The target is a minimum optical phonon frequency of 144.19 cm⁻¹, within 6.00 cm⁻¹, among 12 crystals that contain gallium. Calculations with PBE in ABINIT 10.8.3 were done for one candidate at a time.

The mean atomic mass of each candidate is already known and is listed in the table below.

```
candidate          mean atomic mass (u)
SrGaSiH (P3m1)                    46.61
GaAlSb2 (P-4m2)                   85.06
ScAl2GaN4 (Pm)                    28.08
GaAs (wurtzite)                   72.32
GaAlSb2 (R3m)                     85.06
GaInN2 (P3m1)                     53.14
GaAlAs2 (R3m)                     61.64
YAl2GaN4 (P-42m)                  33.58
Al5GaN6 (P31m)                    24.06
AlGaSbP (P3m1)                    62.36
AlGaSbP (R3m)                     62.36
ScAl2GaN4 (P-42m)                 28.08
```

In earlier results for crystals that contain gallium, the mean atomic mass and the minimum optical phonon frequency mostly move in opposite directions, with a higher mean atomic mass going with a lower minimum optical phonon frequency, and this guided the choice.

The calculation for AlGaSbP (P3m1), the first candidate, gives 62.67 cm⁻¹. The value is below the target, so the next candidate has a lower mean atomic mass. This is ScAl2GaN4 (Pm) (28.08 u), which gives 147.32 cm⁻¹. This is close enough to 144.19 cm⁻¹ to meet the tolerance, so this crystal is the one that was wanted.